Among 13 crystals of space group P4/mmm, a crystal is sought whose Debye temperature lies within 20.0 K of 419.8 K. The Debye temperature is obtained candidate by candidate from PET-OMAD-S calculations in UPET 0.3.1. For each candidate, the mean nearest-neighbour distance has been determined in earlier calculations. These values are as follows.

| candidate | mean nearest-neighbour distance (Å) |
|---|---|
| TiTa3C4 | 2.168 |
| CaPbTe2 | 3.191 |
| Ti2TaRu3 | 2.656 |
| TaAu | 2.851 |
| Sc2SeS | 2.637 |
| K2HF | 2.700 |
| InBi | 3.417 |
| Ba2TiMoO6 | 2.149 |
| Li2GaPb | 2.886 |
| CdCu2Ag | 2.720 |
| Al5GaN6 | 2.019 |
| K2PtCl4 | 2.557 |
| Mg4SiSn | 2.798 |

For crystals of space group P4/mmm, a larger mean nearest-neighbour distance has mostly been accompanied by a lower Debye temperature in earlier results. This relation is used to direct the search. The search started from K2HF, for which the calculated Debye temperature is 316.9 K. The last result is too low, so a crystal with a smaller mean nearest-neighbour distance was taken next: Sc2SeS, with a mean nearest-neighbour distance of 2.637 Å. It gave 412.2 K. As this agrees with the target of 419.8 K, the crystal in question is the one sought, found after two runs.